The workflow varies the biaxial strain in the (001) plane for AlInAs2 (P-4m2). It stops when the calculated density is within 0.01 g/cm³ of 4.55 g/cm³. All runs use PBE in VASP. Calculations are restricted to the settings 0, +1, +2 and +3 %.

The starting setting is +2 %. The calculated value there is 4.51 g/cm³. The value so far is too low. Since stretching a crystal usually lowers its density, the next setting is taken from the side this points to. That setting is 0 %. It gives 4.59 g/cm³. The linear estimate through the two latest points is +1.0 %. Rounded to an available setting, this is +1 %. The calculation there gives 4.55 g/cm³. The result is close enough to the target. The search finishes after three runs.

All runs from this workflow are collected in the following table. They appear in the order of execution.

\begin{tabular}{lr}
\hline
strain (\%) & density (g/cm³) \\
\hline
2 & 4.51 \\
0 & 4.59 \\
1 & 4.55 \\
\hline
\end{tabular}